This entry searches 14 crystals that contain gold for a band gap of 0.33 eV within 0.05 eV. Each candidate is calculated in turn with LDA (VWN) in FLEUR. Structures used here come from an earlier relaxation with PBEsol.

The candidates and their mean atomic masses, known in advance:

```
candidate              mean atomic mass (u)
Cu3AuO2 (R-3m)                         69.9
ScAuSn (half-Heusler)                 120.2
NaAuTe (P6_3/mmc)                     115.9
ScAuSi (half-Heusler)                  90.0
BaAuSb (P6_3/mmc)                     152.0
Li2AuCl3 (P-3m1)                       52.9
Au2Pb (cubic Laves)                   200.4
Cu6Au (R-3m)                           82.6
CuAuTe2 (R-3m)                        128.9
YAuO2 (R-3m)                           79.5
ZnAu2SiS4 (I-4)                        77.0
In2AuCl3 (P-3m1)                       88.8
ScAuGe (half-Heusler)                 104.9
MnAu (CsCl type)                      126.0
```

The candidates are crystals that contain gold. Earlier results for crystals that contain gold indicate that a higher mean atomic mass mostly comes with a smaller band gap, and this guides which candidate is tried.

1. ScAuSn comes first and gives 0.17 eV.
2. This is too low, so a crystal with a lower mean atomic mass is next: ScAuGe, with 104.9 u. It gives 0.33 eV.

This crystal is the one that was looked for. No further candidates are checked.